**Finding the biaxial strain in the (0001) plane that gives InN (wurtzite) a chosen longitudinal speed of sound**

Calculations with PBEsol, run in Quantum ESPRESSO, can tell us at which biaxial strain in the (0001) plane the longitudinal speed of sound of InN (wurtzite) comes to 5.245 km/s, within a tolerance of 0.020 km/s. It helps to keep in mind that the calculations cover just 0, +1.5, +3 and +4.5 %, and nothing beyond these settings.

Starting at 0 %, the calculation returns 5.477 km/s. The first run already used a setting at one end of the available range, and its result came out too high. That leaves only settings on one side to try, so the next run uses +3 %. It gives 5.248 km/s. The value now falls within the accepted range around the target, so the search is complete after two runs.